**Looking through crystals of three elements for a wanted electronic permittivity**

Candidates: 13 crystals of three elements. Wanted: an electronic permittivity of 2.84, allowing 0.20. Each is calculated in turn with PBE+D3(BJ) in VASP. Previously calculated band gap per candidate:

| candidate | band gap (eV) |
|---|---|
| CdHgCl4 (P-4m2) | 1.9 |
| LuIO (P4/nmm) | 3.2 |
| ScGaO3 (P3m1) | 1.7 |
| PtSnS4 (P-3m1) | 0.6 |
| Be2BrCl3 (Cm) | 6.1 |
| Mg2ZnCl6 (C2/m) | 4.6 |
| HfSn2S6 (P-3m1) | 1.0 |
| TlSbO2 (P4mm) | 1.1 |
| Sn2I3Br (P3m1) | 1.7 |
| BiSCl (Pnma) | 1.8 |
| ZrTiCl8 (P2) | 2.5 |
| Ca2I3Br (P3m1) | 3.6 |
| BeBrCl (Ima2) | 5.8 |

In earlier results for crystals of three elements, a lower electronic permittivity was mostly found together with a larger band gap. This steers the choice. Began with ZrTiCl8 and got 3.65. Going to a larger band gap because the value is too high: Ca2I3Br, band gap 3.6 eV, result 3.73. The result for Ca2I3Br runs counter to the rule and away from the target, which shows the band gap is not all that matters. The search goes on. Result above target. Next candidate Mg2ZnCl6, whose band gap of 4.6 eV is larger. It gives 3.10. The value is too high, so the next pick has a larger band gap. BeBrCl, with 5.8 eV, gives 2.87. This is the crystal sought (target 2.84). Search stopped after four runs.